**Finding a crystal with a wanted Young's modulus among crystals that contain calcium**

We search 11 crystals that contain calcium for a Young's modulus of 79 GPa, within 4 GPa. Candidates are calculated one by one with PET-OMAD-S in UPET 0.3.1.

Each candidate's volume per atom, taken from earlier calculations:

| candidate | structure | volume per atom (Å³) |
|---|---|---|
| Ca3CdHg2 | P-3m1 | 26.00 |
| CaScGeH | P-6m2 | 18.74 |
| CaMg2BiN | P4/mmm | 18.91 |
| CaAuSb | half-Heusler | 25.10 |
| Ca2ZnH6 | I4/mmm | 9.62 |
| Ca6As2Br3Cl3 | Pmmm | 27.52 |
| Sr6Ca5La3 | Pm | 43.26 |
| CaRh2Ge2 | I4/mmm | 17.48 |
| CaH2 | Pnma | 11.39 |
| CaLaBi | Cmm2 | 32.89 |
| Ca2SbCl | P3m1 | 32.80 |

For crystals that contain calcium, earlier results show that a larger volume per atom mostly goes with a lower Young's modulus. This guides the choice.

1. First comes Ca2SbCl, with a result of 23 GPa.
2. Since the value is too low, the next candidate has a smaller volume per atom. That is CaMg2BiN, with 18.91 Å³. Its result is 130 GPa.
3. With a straight line through the last two results, we expect the target near a volume per atom of 25.53 Å³. We take CaAuSb (25.10 Å³) and get 81 GPa.

So this crystal is the one. The search took three runs.